Using CP2K with optB88-vdW, candidates among 11 crystals that contain niobium are calculated one by one until one has a formation energy of -1.07 eV/atom, within 0.04 eV/atom.

Listed here: mean nearest-neighbour distance for every candidate, taken from earlier calculations.

| candidate | mean nearest-neighbour distance (Å) |
|---|---|
| Nb2Mo2Si5Ge3 (Amm2) | 2.68 |
| LaNbS4 (I4_1/a) | 2.41 |
| NbInS4 (R-3m) | 2.58 |
| NbBiTe4 (Imma) | 2.90 |
| NbSnSe3S (P3m1) | 2.68 |
| NbZn2 (cubic Laves) | 2.67 |
| NbWSe2S2 (P3m1) | 2.50 |
| Ta2NbReS8 (P3m1) | 2.47 |
| TiTaNbC3 (P-3m1) | 2.20 |
| TaNbWMoSe8 (Pmm2) | 2.59 |
| Na2TaNbS6 (R3) | 2.41 |

Choice of candidate uses a trend from earlier results: among crystals that contain niobium, those with a larger mean nearest-neighbour distance mostly have a higher formation energy.

Run 1 is NbInS4. Result: -0.75 eV/atom. Since the value is too high, a crystal with a smaller mean nearest-neighbour distance is chosen next. This is Ta2NbReS8, with 2.47 Å, and it gives -1.10 eV/atom. Close enough to -1.07 eV/atom, so this crystal is the answer. Stopped after two runs.